We searched 11 crystals that contain molybdenum for a transverse speed of sound of 4.7 km/s within 0.1 km/s, running LDA in the unnamed code on one candidate at a time.

From earlier calculations, the candidates had the following values of mean nearest-neighbour distance:

| candidate | mean nearest-neighbour distance (Å) |
|---|---|
| AlRu2Mo (Heusler) | 2.605 |
| WMo (CsCl type) | 2.705 |
| W3Mo5N8 (Pmm2) | 2.133 |
| ReMoO6 (P4/mmm) | 1.857 |
| WMo2Sn6 (C222) | 2.859 |
| AlOs2Mo (Heusler) | 2.624 |
| CaMoO4 (I4_1/a) | 1.872 |
| WMoO4 (Cmmm) | 1.948 |
| Ca2WMoO8 (I-4) | 1.878 |
| MoPb2 (P6_222) | 2.929 |
| ReMoO6 (P4/mnc) | 1.859 |

For crystals that contain molybdenum, a larger mean nearest-neighbour distance had mostly come with a lower transverse speed of sound in earlier results, so the search followed that trend.

We started with WMoO4, which gave 4.2 km/s. Too low: the next choice was ReMoO6 (P4/mmm), whose mean nearest-neighbour distance was smaller at 1.857 Å. The result was 4.7 km/s. This was the crystal the search had been looking for, found after two runs.